The aim was to find the pressure at which the density of BeS (wurtzite) reached 2.47 g/cm³ within 0.02 g/cm³. This was determined from PBE calculations in Quantum ESPRESSO. The grid of settings comprised 0, 5, 10 and 20 GPa only.

The initial setting was 0 GPa, giving 2.35 g/cm³. The value obtained so far was too low. Since pressure raises the density, the next run used 10 GPa, which gave 2.57 g/cm³. The straight line through the previous two runs crossed the target at about 5.5 GPa. At 5 GPa, the setting nearest to this, the value was 2.47 g/cm³. This lay close enough to the target of 2.47 g/cm³, and the search stopped after three runs.